Which of 13 crystals of three elements has a density of 5.413 g/cm³, to within 0.100 g/cm³? We calculate the density with PBE+D3 in Quantum ESPRESSO, one candidate at a time.

As a guide, the following table lists the mean atomic mass of each candidate, which is known beforehand.

```
candidate  structure  mean atomic mass (u)
ZnCd2Te3        P3m1                 112.2
CaCuO2        P4/mmm                  33.9
GaInS2           R3m                  62.2
ZnCd2Se3        P3m1                  87.9
MgSnO2          P4mm                  43.8
BiIO          P4/nmm                 117.3
MgCO3           R-3c                  16.9
ZnSnO2          P4mm                  54.0
CaHBr         P4/nmm                  40.3
Zn5CdTe6        P3m1                 100.4
InAlN2          P3m1                  42.5
ZnCd2S3         P3m1                  64.4
BiPO4           Cmcm                  50.7
```

For crystals of three elements, previous results suggest that the density is mostly higher where the mean atomic mass is higher. The choice is guided by this. We start with GaInS2, whose density comes out as 4.275 g/cm³. Too low. The next candidate, ZnCd2Se3, has a higher mean atomic mass (87.9 u) and gives 5.496 g/cm³. This is the crystal we were looking for, and the search ends here.